Using PET-OMat-S in UPET, we searched for the strain along [001] under uniaxial stress giving a volume per atom of 11.94 Å³ for Ta5NbC2N4 (Cm), to within 0.01 Å³. Only the settings -1.5, 0, +1.5 and +3 % were accessible to the calculations.

We started at 0 %, which gave 11.76 Å³.

The value was too low. Since stretching a crystal usually gives it more volume, the next run used +3 %, which gave 11.94 Å³.

That result lay close enough to the target of 11.94 Å³, so no further runs were made.